The candidates are 13 crystals of space group Imm2. The goal is a band gap of 2.01 eV, within 0.10 eV. Each candidate is calculated separately with PBE in CP2K. The calculations start from structures that had already been relaxed with r2SCAN.

The following table lists the mean atomic mass of the candidates, which is already known.

| candidate | mean atomic mass (u) |
|---|---|
| HfTi2CN2 | 52.4 |
| NaLaTi2O6 | 35.4 |
| MgCdHg3S5 | 89.9 |
| CaGe6N8 | 39.2 |
| NaLaZr2O6 | 44.0 |
| MgSc2SnO6 | 32.9 |
| WMoN2 | 77.0 |
| YScInN3 | 48.5 |
| BaGe6N8 | 45.7 |
| Ge9Sn | 77.2 |
| ZnAl2In2CdO8 | 42.1 |
| MgSc2HfO6 | 38.9 |
| SrGe6N8 | 42.4 |

The choice of candidates is guided by earlier results for crystals of space group Imm2. In these, the band gap is mostly smaller when the mean atomic mass is higher. The search starts with WMoN2. The result is 0.00 eV. This result is too low. The next candidate therefore has a lower mean atomic mass. It is YScInN3, with a mean atomic mass of 48.5 u. Its result is 1.18 eV. The target is higher than this result. The next choice is NaLaTi2O6, whose mean atomic mass is lower, at 35.4 u. It gives 1.99 eV. This crystal is the one that was looked for. The search ends here.